We seek, among 12 crystals that contain chlorine, a crystal whose density is 6.366 g/cm³ to within 0.200 g/cm³. Each candidate is calculated in turn using r2SCAN+D4 in VASP 6.6.1.

For all candidates, the mean atomic mass is available beforehand:

\begin{tabular}{lrr}
\hline
candidate & structure & mean atomic mass (u) \\
\hline
KCl & rock salt & 37.27 \\
MgCl2 & R-3m & 31.74 \\
LaClO & P4/nmm & 63.45 \\
HgSCl & P2\_1/m & 89.37 \\
BiSeCl & Pnma & 107.80 \\
LiCl & zinc blende & 21.20 \\
MgCl2 & Pmma & 31.74 \\
LiCl & I4/mmm & 21.20 \\
Cu2ICl & P4mm & 72.36 \\
BiCl & C2/m & 122.22 \\
Zn2NCl & P3m1 & 45.05 \\
MgCl2 & P-4m2 & 31.74 \\
\hline
\end{tabular}

Among crystals that contain chlorine, a higher mean atomic mass mostly goes with a higher density, according to earlier results. The search uses this rule. The first run concerns MgCl2 (P-4m2) and gives 2.009 g/cm³. The result is below target, so a higher mean atomic mass is called for. BiSeCl has 107.80 u and comes out at 6.360 g/cm³. The condition is satisfied, and the search is complete after two runs.